Identification of a crystal with a specified surface energy among films that contain lithium

Among 14 films that contain lithium, the one with a surface energy of 0.884 J/m², within 0.050 J/m², is sought. The surface energy is calculated with SevenNet-l3i5 in SevenNet for one candidate at a time. Values of mean nearest-neighbour distance from earlier calculations are given for each candidate in the following table.

| candidate | crystal structure | film | mean nearest-neighbour distance (Å) |
|---|---|---|---|
| Li2CuO2(010) | Immm | 3.7 Å | 1.91 |
| Li2MnO2(0001) | P-3m1 | 10.5 Å | 2.04 |
| LiNbO3(11-20) | R3c | 7.8 Å | 1.90 |
| LiCoO2(11-20) | R-3m | 8.4 Å | 1.92 |
| Li2AgGe(0001) | R-3m | 14.4 Å | 2.63 |
| LiC6(10-10) | P6/mmm | 7.5 Å | 1.49 |
| LiZn(110) | CsCl type | 6.4 Å | 2.60 |
| Li4Mg2GaAu(11-20) | R3m | 4.6 Å | 2.69 |
| LiGaTe2(11-20) | R3m | 11.0 Å | 2.60 |
| Na2LiN3O6(010) | Imm2 | 10.3 Å | 1.52 |
| Li3Zn2SbO6(010) | C2/m | 9.2 Å | 2.02 |
| LiAlO2(001) | P4_12_12 | 6.3 Å | 1.75 |
| LiFeAs(100) | P4/nmm | 5.7 Å | 2.47 |
| LiTiO2(001) | I4_1/amd | 8.4 Å | 2.02 |

In earlier results for films that contain lithium, the surface energy is mostly lower when the mean nearest-neighbour distance is larger. The selection of candidates is based on this.

The first candidate is LiNbO3(11-20), for which a surface energy of 0.960 J/m² is obtained.

A larger mean nearest-neighbour distance is sought in the next candidate because the last result lies above the target. This leads to LiCoO2(11-20), with 1.92 Å, which gives 1.264 J/m².

Contrary to expectation, LiCoO2(11-20) gives a value further from the target. This indicates that the mean nearest-neighbour distance is not all that counts, and further candidates are considered. A larger mean nearest-neighbour distance is sought in the next candidate because the last result lies above the target. This leads to Li2MnO2(0001), with 2.04 Å, which gives 0.487 J/m².

A smaller mean nearest-neighbour distance is sought in the next candidate because the last result lies below the target. This leads to Li3Zn2SbO6(010), with 2.02 Å, which gives 0.892 J/m².

For Li3Zn2SbO6(010), the calculated value of 0.892 J/m² is sufficiently close to the target, so no further candidates are needed.